The task is to pick out, from 12 crystals that contain phosphorus, one with an effective electron mass of 0.50 mₑ within 0.02 mₑ. The candidates are calculated singly with LDA in VASP. The table below collects the band gap of each candidate, taken from earlier calculations.

```
candidate       structure  band gap (eV)
Ga5AsP4               R3m          1.192
AlPO4              C222_1          5.498
Al4AsP3               R3m          1.180
Ga3In2As3P2           R3m          0.407
Ga3AsP2O12             C2          3.831
Al2Ga2PN3           I-42m          0.682
GaIn2AsP2            Imm2          0.537
Al4AsP3              Amm2          1.178
HfRhP        half-Heusler          1.128
Al2In2As3P             Pm          0.740
ScGa2PO7               Cm          4.064
GaIn2AsP2            P3m1          0.378
```

We lean on earlier results for crystals that contain phosphorus, in which a larger band gap mostly goes together with a larger effective electron mass.

1. The search opens with GaIn2AsP2 (P3m1). Its effective electron mass is 0.03 mₑ.
2. Since we fell short, the next candidate is ScGa2PO7, whose band gap is larger at 4.064 eV. It comes out at 0.46 mₑ.
3. The value is too low, so we went for AlPO4, which has a larger band gap of 5.498 eV. It gives 0.54 mₑ.

After three runs, we have not found the crystal we were looking for. The results and the search rule point to a band gap between 4.064 eV and 5.498 eV, aiming at 0.50 mₑ, yet no candidate left to try has a value there. Of everything computed, ScGa2PO7 came closest with 0.46 mₑ.